The minimum direct gap of TiCoSb (half-Heusler) depends on the pressure. Using LDA in ABINIT, we search for the setting that brings it to 1.949 eV, within 0.005 eV. The setup permits calculations at 0, 2, 4 and 8 GPa, and no other values can be chosen.

A first calculation is made at 0 GPa. The result is 1.845 eV. An extreme setting was tried first. Its result falls short of the target, which leaves settings on one side only. Next: 2 GPa, with 1.873 eV. From the last two runs, a linear estimate gives about 7.4 GPa. The next run is made at 8 GPa, the setting closest to it, with the result 1.950 eV. With this value the target of 1.949 eV is met within the tolerance, and the search is finished.